Setting the density of Ge2Sn2Te3Se (Pm) by varying the biaxial strain in the (001) plane

Sought: the biaxial strain in the (001) plane that brings the density of Ge2Sn2Te3Se (Pm) to 5.96 g/cm³, within 0.01 g/cm³. Each run uses rev-vdW-DF2 in VASP. Only the settings -0.5, 0, +0.5 and +1 % are available for calculation, and no values in between can be run.

A first run at 0 % yields 6.06 g/cm³. It is known that stretching a crystal usually lowers its density. Because the current value is too high, the next run used +1 % and obtained 5.96 g/cm³. This is within the tolerance. The search is complete after two runs.